### A computational search of crystals that contain barium for a specified c-axis phonon-limited resistivity at 300 K

We search 13 crystals that contain barium for one with a c-axis phonon-limited resistivity at 300 K of 211.39 μΩ cm to within 7.00 μΩ cm, computing each candidate in turn with PBEsol in the unnamed code.

Previous calculations provide the following values of Drude plasma energy for the candidates:

| candidate | Drude plasma energy (eV) |
|---|---|
| BaGa3Pt (I4mm) | 5.03 |
| BaRu2P2 (I4/mmm) | 3.38 |
| BaAl2AuGe (I4mm) | 3.77 |
| BaSi2 (CdI2 type) | 4.08 |
| BaNiCu2 (R3m) | 4.63 |
| BaMgGa (P4/nmm) | 2.99 |
| BaMgAl3 (I-4m2) | 3.83 |
| BaCuSn3 (I4mm) | 4.61 |
| BaAlSi (P-6m2) | 3.44 |
| BaMgIn3 (I-4m2) | 3.85 |
| BaAu5 (P6/mmm) | 5.20 |
| BaGa3Cu (I4mm) | 5.38 |
| BaMgGa3 (I-4m2) | 3.98 |

The choice of the next candidate follows a trend seen in earlier results for crystals that contain barium: a higher Drude plasma energy mostly accompanies a lower c-axis phonon-limited resistivity at 300 K.

Starting with BaAu5, we obtain a c-axis phonon-limited resistivity at 300 K of 12.64 μΩ cm. The result falls short of the target. We turn to BaMgGa3, whose Drude plasma energy is lower at 3.98 eV, and obtain 44.15 μΩ cm. The value is too low. Next comes BaMgGa, with a lower Drude plasma energy of 2.99 eV, giving 461.70 μΩ cm. From a straight line through the latest two points, the target corresponds to a Drude plasma energy of about 3.58 eV. We calculate BaAlSi (3.44 eV), the closest match, and obtain 209.57 μΩ cm. With the target of 211.39 μΩ cm met, this crystal is the one sought, found after four runs.